Finding the right minimum direct gap among crystals of three elements

Among 15 crystals of three elements, is there one whose minimum direct gap comes to 6.60 eV, within 0.30 eV? The minimum direct gap of each candidate is worked out in turn, using PBE0@PBE in GPAW. The structures used here come from an earlier relaxation with r2SCAN, a different method from the one used for the values.

What we do know beforehand is the mean atomic mass of every candidate, as follows.

| candidate | structure | mean atomic mass (u) |
|---|---|---|
| Zn4Se3S | P3m1 | 66 |
| LiAsF6 | R-3 | 24 |
| ZrSiO4 | Pmma | 31 |
| AlB3N4 | P-4m2 | 14 |
| AgNO3 | R-3c | 34 |
| LaTaO4 | Cmc2_1 | 64 |
| Lu3AsSe3 | R3m | 120 |
| Sr3Si2P4 | C2/c | 49 |
| Si3SnO8 | P-4m2 | 28 |
| Rb2SnCl6 | Fm-3m | 56 |
| Ag2GeS3 | Cmc2_1 | 64 |
| WPb2O5 | C2/m | 85 |
| Bi5Sb3Se12 | Pm | 118 |
| Zn3HgS4 | P3m1 | 66 |
| CsCaF3 | cubic perovskite | 46 |

Among crystals of three elements, a higher mean atomic mass has usually gone together with a smaller minimum direct gap. That pattern steers the search. First up is Bi5Sb3Se12: its minimum direct gap comes out at 2.13 eV. Too low, so we turn to a lower mean atomic mass, choosing LaTaO4 (64 u), which gives 6.05 eV. A straight line through the last two points suggests a mean atomic mass near 56 u. Of those left, Rb2SnCl6 (56 u) comes closest, and yields 4.63 eV. The result for Rb2SnCl6 is further from the target than before, against the rule of thumb, which means the mean atomic mass does not tell the whole story. The search goes on regardless. Since the value is below the target, a crystal with a lower mean atomic mass comes next. ZrSiO4, whose mean atomic mass is 31 u, yields 6.70 eV. ZrSiO4 meets the target with 6.70 eV, after four runs.